Finding the biaxial strain in the (001) plane at which ZrMo2 (cubic Laves) reaches a target volume per atom

We look for the biaxial strain in the (001) plane that brings the volume per atom of ZrMo2 (cubic Laves) to 18.353 Å³ (tolerance 0.020 Å³), using r2SCAN in the unnamed code. Runs are possible only at -0.8, 0, +0.8 and +1.6 %.

At −0.8 %, the first result is 18.113 Å³. With the value too low, the search turns to +0.8 %, because stretching a crystal usually gives it more volume. The run gives 18.354 Å³. This lies within the tolerance, so the search ends after two runs. By interpolation between the runs, exactly 18.353 Å³ would lie near +0.793 %.